**Which biaxial strain in the (0001) plane gives the wanted minimum direct gap for Ga4Se3S (P3m1)**

To find the biaxial strain in the (0001) plane that gives Ga4Se3S (P3m1) a minimum direct gap of 2.4 eV (within 0.1 eV), I ran GPAW 26.7.0 with GLLB-SC at several settings. The structures were relaxed with PBE+D3(BJ) before these calculations. The calculations can only be done at -3.6, -2.4, -1.2 and 0 %, so those are the values to pick from.

The starting point was 0 %, which gave 1.7 eV.

My first run was at an end of the range. The value came out too low. That leaves settings on one side only, so I moved to -1.2 %. It gives 2.1 eV.

A straight line through the two latest results hits the target near -2.1 %. The nearest setting is -2.4 %, and there the result was 2.5 eV.

This lies within the tolerance of the target. The search took three runs.